## Finding the strain along [001] under uniaxial stress at which TaAl3 (I4/mmm) reaches a target minimum optical phonon frequency

For TaAl3 (I4/mmm), where does the minimum optical phonon frequency hit 156.7 cm⁻¹, to within 0.7 cm⁻¹, as we vary the strain along [001] under uniaxial stress? We find out with PBE in VASP. Keep in mind, though, that runs are possible at -2, -1, 0, +1 and +2 % and nowhere in between.

Our opening run at −1 % yields 160.3 cm⁻¹. Too high, but one run alone doesn't show the direction, so we try −2 % next and get 163.5 cm⁻¹. Following a straight line through the last two results lands us near +0.1 %. Running at the closest setting, 0 %, we get 156.8 cm⁻¹. That is within the tolerance of the target, so the search stops here.